**Tuning the electron affinity of SnSeS (Imma) by thickness of a film with (110) faces**

We ask at which thickness of a film with (110) faces the electron affinity of SnSeS (Imma) reaches 4.635 eV, within 0.030 eV, and answer with HSE06@PBE calculations in GPAW 26.7.0. The structures come from a prior relaxation with PBE. Runs are available at 5.4, 8.1, 10.8 and 13.5 Å and at no other setting.

We start at 10.8 Å and obtain 5.131 eV. The result is too high. One point does not fix the direction, so we test 5.4 Å, which yields 4.629 eV. This falls inside the tolerance, and no further run is needed.